Setting the volume per atom of LiCl (rock salt) by adjusting the isotropic strain

The volume per atom of LiCl (rock salt) depends on the isotropic strain, and the task is to find the setting at which it equals 16.68 Å³ within 0.10 Å³. All calculations use PBEsol in the unnamed plane-wave code. Only the settings -3, -1, -0.5, 0, +0.5, +1, +1.5, +2, +2.5 and +3 % are available for the runs.

The first calculation, at 0 %, gives 16.23 Å³. A stretched lattice has more volume per atom, as is known from physics. With the current value too low, this fixes the side on which the next setting lies, and +1.5 % was therefore run. Its result was 16.98 Å³. A linear estimate from the last two points puts the target at roughly +0.90 %. The next run is therefore made at +1 %, the nearest available setting, and gives 16.73 Å³. This result lies close enough to the target, so no further runs are needed.